# Searching crystals that contain bismuth for a target elastic constant C13

13 crystals that contain bismuth are candidates. Target elastic constant C13: 65.19 GPa, within 3.00 GPa. Each is calculated in turn with SevenNet-l3i5+D3(BJ) in SevenNet.

Formation energy for each candidate, from earlier calculations:

| candidate | formation energy (eV/atom) |
|---|---|
| AgBiO2 (P4mm) | −0.640 |
| BiSbS3 (R3m) | −0.412 |
| Na2NbBiO6 (R3) | −1.807 |
| NaBiO3 (R-3c) | −1.189 |
| BiSbTeSe2 (R3m) | −0.265 |
| InBiPCl (R3m) | −0.406 |
| Bi8Se9 (R-3m) | −0.359 |
| NaTi2BiO6 (P4mm) | −2.481 |
| BiSb3S6 (R3m) | −0.383 |
| Bi2TeSeS (R3m) | −0.395 |
| Al4BiAs3 (P3m1) | −0.240 |
| NaSn2BiO6 (P4/mmm) | −1.530 |
| Bi2Te3 (R-3m) | −0.250 |

Earlier results for crystals that contain bismuth show that those with a higher formation energy mostly have a lower elastic constant C13. This guides the choice. Run 1 is Bi8Se9, with elastic constant C13 at 29.42 GPa. That is too low, so the next candidate has a lower formation energy: NaSn2BiO6, with −1.530 eV/atom. It gives 95.52 GPa. By a straight line through the last two points, the target lies near −0.993 eV/atom in formation energy. NaBiO3 (−1.189 eV/atom) is nearest and gives 64.74 GPa. This crystal meets the target of 65.19 GPa within tolerance. Search ends.